We are looking for an effective electron mass of 0.31 mₑ, within 0.01 mₑ, among 10 crystals that contain zinc. The effective electron mass is calculated for one crystal at a time, with PBE in SIESTA. Earlier calculations give the band gap for each candidate, as listed here.

```
candidate           band gap (eV)
Mg2ZnCdO4 (Amm2)            1.516
CaZn2O3 (C2)                1.839
ZnCdSnO3 (Pmm2)             0.533
ZnHg2Pb3Te6 (P3m1)          0.465
HfZnSi2O7 (C2)              4.088
Ba2ZnO3 (C2/c)              2.801
Zn3HgTe4 (P3m1)             0.633
Zn5SeS4 (Imm2)              1.795
MgZnSnO4 (Imma)             0.790
Zn5HgTe6 (P3m1)             0.512
```

Among crystals that contain zinc, a larger band gap has mostly gone with a larger effective electron mass in earlier results, which tells us where to look. First up is Zn3HgTe4, with a result of 0.06 mₑ. Being below the target, the result points to a larger band gap. For Ba2ZnO3 (band gap 2.801 eV), the calculation gave 0.35 mₑ. Too high a result points to a smaller band gap, and CaZn2O3, at 1.839 eV, is calculated next, yielding 0.30 mₑ. So this crystal is the one we were looking for.